Which of the crystals that contain rubidium has the wanted minimum direct gap: work so far

The question is which of 10 crystals that contain rubidium has a minimum direct gap of 6.7 eV, within 0.1 eV. We calculate the minimum direct gap with G0W0@LDA in ABINIT, one candidate at a time. Before these calculations, the structures had already been relaxed with r2SCAN. The following table lists the mean atomic mass of each candidate, known before the search.

```
candidate,mean atomic mass (u)
RbNaSe (half-Heusler),62
RbGeI3 (R3m),108
Rb2S (antifluorite),68
RbN3 (P4/mmm),32
RbCl (rock salt),60
RbBr (rock salt),83
Rb2Se (antifluorite),83
RbBr (CsCl type),83
RbI (rock salt),106
Rb2Te (antifluorite),100
```

A useful guide comes from earlier results for crystals that contain rubidium: where the mean atomic mass is higher, the minimum direct gap is mostly smaller.

For the first candidate, Rb2Se, the result is 3.4 eV.

Too low. We therefore moved to a lower mean atomic mass and took RbN3, with 32 u. It yields 6.7 eV.

The result lies close enough to 6.7 eV, which makes this crystal the one we wanted. The search ended after two runs.